This search looks for the biaxial strain in the (001) plane that gives TiTaNbC3 (I4mm) a density of 8.88 g/cm³, within 0.01 g/cm³. Each run is a calculation with CHGNet 0.3.0 in the chgnet package. The calculations could be run only at -1.6, -0.8, 0, +0.8 and +1.6 %.

At -1.6 %, the first calculation yields 9.12 g/cm³. So far the value is too high. Physics tells us that stretching a crystal usually lowers its density. That points the search toward -0.8 %. The run there gives 9.05 g/cm³.

A straight line through the last two runs reaches the target at about +1.14 %. The nearest available setting is +0.8 %, which gives 8.91 g/cm³. The value moved toward the target but did not reach it. The next run, at +1.6 %, goes further. It gives 8.84 g/cm³. The target of 8.88 g/cm³ sits between two neighbouring settings, +0.8 % and +1.6 %. Both results stay outside the tolerance. So the search ends without a hit. The closest result belongs to +0.8 %: 8.91 g/cm³. A straight line between the two points meets the target at about +1.14 %.